For 11 crystals that contain zirconium, a formation energy of -1.22 eV/atom is sought, within 0.10 eV/atom. One candidate at a time is calculated, using optB88-vdW in SIESTA.

For each candidate, mean nearest-neighbour distance has already been calculated. The results are given in the table.

<table>
<tr><th>candidate</th><th>structure</th><th>mean nearest-neighbour distance (Å)</th></tr>
<tr><td>ZrNbGe2O6</td><td>Pmm2</td><td>2.02</td></tr>
<tr><td>ZrHf2SnO8</td><td>Cm</td><td>2.07</td></tr>
<tr><td>ZrMoSi4</td><td>Cmme</td><td>2.65</td></tr>
<tr><td>Rb2Zr2O5</td><td>P4/mmm</td><td>2.25</td></tr>
<tr><td>Zr4Se3S5</td><td>Pm</td><td>2.57</td></tr>
<tr><td>ZrTi4N5</td><td>I4/m</td><td>2.11</td></tr>
<tr><td>Zr3Au4Pb2</td><td>P-62m</td><td>2.88</td></tr>
<tr><td>ZrHfGe2O8</td><td>I-4</td><td>1.87</td></tr>
<tr><td>ZrTiCN</td><td>P4/mmm</td><td>2.24</td></tr>
<tr><td>Zr4HfN5</td><td>R-3m</td><td>2.29</td></tr>
<tr><td>ZrSnS4</td><td>Imma</td><td>2.59</td></tr>
</table>

Among crystals that contain zirconium, a larger mean nearest-neighbour distance has mostly been found together with a higher formation energy. The choice of candidates is guided by this.

1. First, ZrHfGe2O8 is calculated. The result is -2.81 eV/atom.
2. Too low a value is found. Next comes Zr4HfN5, whose mean nearest-neighbour distance is larger, at 2.29 Å. The result is -2.20 eV/atom.
3. The value is too low. The next candidate, ZrSnS4, has a larger mean nearest-neighbour distance (2.59 Å). For it, -1.16 eV/atom is obtained.

This is the crystal that was looked for, and the search ends.